We sought the biaxial strain in the (001) plane at which the density of TiWO5 (Pmn2_1) reaches 5.69 g/cm³, within 0.01 g/cm³, using PET-OMAD-S calculations in UPET. Runs are available at -1, -0.5, 0, +0.5 and +1 % and at no other settings.

At 0 %, the calculated value is 5.66 g/cm³. The value obtained so far is too low. Since stretching a crystal usually lowers its density, the next run was made at -0.5 %, which gives 5.69 g/cm³. This meets the target within the tolerance, and the search is therefore complete.